### Finding the pressure that gives SiGeSn2O8 (Cmmm) a wanted band gap

This entry determines, by PBEsol calculations in the unnamed plane-wave code, the pressure at which SiGeSn2O8 (Cmmm) attains a band gap of 1.44 eV within 0.02 eV. Calculations can be done at 0, 2, 4 and 8 GPa and at no other settings.

The first run, at 2 GPa, gives 1.53 eV. This lies too high, but from one point I cannot tell which way the setting should move. A second run at 4 GPa gives 1.62 eV. A linear estimate from the last two runs puts the target near 0.0 GPa. I run at 0 GPa, the closest available setting, and get 1.43 eV. This is within the tolerance, so I stop here.